The aim was to find the biaxial strain in the (10-10) plane that brings the volume per atom of HfMoN2 (P-3m1) to 11.07 Å³, within 0.02 Å³. The calculations used r2SCAN in the unnamed code. Only the settings -1.6, -0.8, 0, +0.8 and +1.6 % can be computed.

We started at 0 % and obtained 10.91 Å³. So far the result is too low. It is known that stretching a crystal usually gives it more volume. The search therefore moves to +1.6 %. There the value is 11.14 Å³. Drawing a straight line through the last two results gives about +1.11 % for the target. The closest setting available, +0.8 %, gave 11.02 Å³. The search ends without a suitable setting. The neighbouring settings +0.8 % and +1.6 % bracket the target of 11.07 Å³. Both results lie outside the tolerance. The nearer result is 11.02 Å³, obtained at +0.8 %. Linear interpolation places the target at about +1.13 %.